**Finding the thickness of a film with (11-20) faces at which LuB2 (P6/mmm) reaches a target work function**

The task is to find the thickness of a film with (11-20) faces at which LuB2 (P6/mmm) has a work function of 3.782 eV, to within 0.007 eV. Calculations with rev-vdW-DF2, performed in VASP, provide the answer. Before the present calculations, all structures were relaxed with r2SCAN. Runs are available at 6.4, 8, 9.6 and 11.3 Å and at no other settings.

Starting at 8 Å, the value comes out as 3.661 eV. This lies below the target. A second run at 9.6 Å is needed to establish the direction, and it gives 3.658 eV. The last step went in the wrong direction, so the next run is made on the other side, at 6.4 Å. It gives 3.780 eV. Since this is within the tolerance, the search is complete.